The density of InP (zinc blende) as a function of pressure

Calculations with Vashishta in LAMMPS 22 Jul 2025 are used to answer one question: at which pressure does InP (zinc blende) reach a density of 5.04 g/cm³, within 0.02 g/cm³? The choice is restricted. Runs are possible at 0, 2, 4 and 6 GPa, and not at values in between.

A first calculation at 6 GPa gives 5.13 g/cm³. Here the result is too high. Since pressure raises the density, we can tell where to look rather than guess. The next run uses 2 GPa, and it yields 4.92 g/cm³.

Drawing a straight line through the last two results, we expect the target near 4.3 GPa. We run at 4 GPa, the closest setting available, and obtain 5.03 g/cm³. That value is near enough to the target, so we stop after three runs.